### Uniaxial strain along z as a control parameter for the shortest interatomic distance of Hf (hcp)

This section determines the uniaxial strain along z at which the shortest interatomic distance of Hf (hcp) equals 3.128 Å to within 0.003 Å, using r2SCAN calculations in the unnamed plane-wave code. The available runs are restricted to -3, -2.5, -2, -1.5, -1, -0.5 and 0 %, and no intermediate settings can be computed.

Starting at -1.5 %, the calculation returns 3.097 Å. The current value is too low. It is known that stretching a crystal usually moves its atoms apart. The search therefore moves to -1 %, which yields 3.107 Å. The straight line through the two most recent results meets the target at roughly +0.05 %. At 0 %, the nearest setting that can be used, the calculation gives 3.128 Å. Since this is within the tolerance, the search terminates here, having required three runs.